On the biaxial strain in the (0001) plane required for a given volume per atom of SiC (R3m)

Calculations with PBEsol, performed in VASP, are used to determine the biaxial strain in the (0001) plane at which SiC (R3m) attains a volume per atom of 10.66 Å³, to within 0.03 Å³. The set of settings at which calculations were possible is limited to -1.6, -0.8, 0, +0.8 and +1.6 %.

The starting point is 0 %, for which the calculation returns 10.35 Å³. At this stage the result is too low. It is known that stretching a crystal usually gives it more volume, and the search therefore moves to +0.8 %. This setting gives 10.50 Å³.

The last two results, joined by a straight line, indicate a setting of about +1.65 %. The next run uses the closest available value, +1.6 %, and gives 10.65 Å³. With this result inside the tolerance, the search is complete after three runs.

A summary of all runs, in the sequence in which they were made, is provided below.

```
strain (%)  volume per atom (Å³)
0                          10.35
0.8                        10.50
1.6                        10.65
```